## Searching crystals that contain aluminium for a target minimum direct gap

The task is to find, among 14 crystals that contain aluminium, a crystal whose minimum direct gap lies within 0.20 eV of 5.84 eV. Candidates are calculated one after the other with HSE06@PBE in GPAW. The crystal structures had been relaxed with r2SCAN before these calculations. The candidates are listed below together with their known mean atomic masses.

| candidate | structure | mean atomic mass (u) |
|---|---|---|
| TaAlO4 | P2/c | 45.3 |
| Hf2Al2O7 | C2/m | 47.5 |
| LiAlTe2 | I-42d | 72.3 |
| La2AlBiO6 | C2/m | 61.0 |
| AlNO4 | I-4 | 17.5 |
| Al2GaSb3 | Imm2 | 81.5 |
| Mg3Al2S6 | R3 | 29.0 |
| Al4As3P | Pmm2 | 45.5 |
| CaHfAl2O6 | I-42m | 36.9 |
| AlInO3 | R3m | 38.0 |
| AlIn3N4 | Pc | 53.4 |
| BaCa3Nb2Al2O12 | I4mm | 34.5 |
| AlInSbAs | Pmm2 | 84.6 |
| Al5BN6 | R3 | 19.1 |

Since earlier results for crystals that contain aluminium show that those with a higher mean atomic mass mostly have a smaller minimum direct gap, the mean atomic mass of each candidate offered a guide to where its minimum direct gap would lie.

The search starts with LiAlTe2, which gives a minimum direct gap of 3.05 eV.

This is below the target, and Al4As3P is chosen next for its lower mean atomic mass of 45.5 u. It yields 2.08 eV.

Against the rule of thumb, Al4As3P took the result further from the target. The mean atomic mass is therefore not all that matters, and the search proceeds. With the value too low, a candidate with a lower mean atomic mass follows. AlNO4, whose mean atomic mass is 17.5 u, gives 8.74 eV.

The last two results, joined by a straight line, point to a mean atomic mass of about 29.7 u. Running Mg3Al2S6 (29.0 u), the nearest remaining, gives 4.09 eV.

According to a straight line through the last two results, a mean atomic mass of about 24.7 u should meet the target. The closest of the remaining crystals is Al5BN6, with 19.1 u, which gives 5.87 eV.

This crystal is the one that was looked for, and the search ends after five runs.